## Crystals of space group P-3m1 screened by maximum zone-centre phonon frequency without LO shift

The task: among 15 crystals of space group P-3m1, find one whose maximum zone-centre phonon frequency without LO shift is 853.9 cm⁻¹, within 30.0 cm⁻¹. We run PBE in the unnamed code for one crystal at a time. The table below lists the mean nearest-neighbour distance for every candidate, taken from earlier calculations.

```
candidate     mean nearest-neighbour distance (Å)
TaNbC                                      2.1957
La2ScAl3O9                                 2.0246
CuPd3Sn4                                   2.7346
BaSr2Sn3O9                                 2.2235
Ag3HBr2                                    2.6101
Mg3ZrSn2O9                                 2.0687
Ag3Br2F                                    2.7302
Sr3ZrSn2O9                                 2.2232
BaSr2Zr3O9                                 2.2560
YAl2N3                                     2.1552
BaSrSi4                                    2.7057
BaSr2MgSn2O8                               2.0867
LaYAl2O6                                   1.9593
ZnNiSn2                                    2.5998
Sr3Nb2CdO9                                 2.1408
```

Earlier results for crystals of space group P-3m1 show that those with a larger mean nearest-neighbour distance mostly have a lower maximum zone-centre phonon frequency without LO shift. We use this to guide the choice. First up is ZnNiSn2, with a maximum zone-centre phonon frequency without LO shift of 214.1 cm⁻¹. The result is too low. We move to a smaller mean nearest-neighbour distance and take LaYAl2O6 (1.9593 Å). It gives 855.7 cm⁻¹. So the search ends here, after two runs. This is the crystal we wanted.